For Ge3N4 (P6_3/m), the share of Ge replaced by Sn giving a lattice parameter a of 8.804 Å within 0.040 Å is searched for, using PBEsol as implemented in the unnamed code. The settings considered here are restricted to 0, 33.3, 66.7, 83.3 and 100 %.

An initial run is made at 0 % and results in 8.057 Å. The first calculation used the setting at one end of the range and gave a value below the target. The search was accordingly restricted to the remaining side, where 33.3 % yielded 8.347 Å. A straight line through the last two runs reaches the target at about 86 %. The nearest available setting, 83.3 %, gives 8.704 Å. From a straight line through the two most recent results, the target is expected at about 97 %. The run is made at 100 %, the nearest available setting, and gives 8.832 Å. With this value, the target of 8.804 Å is met within the tolerance, so the search was ended after four runs.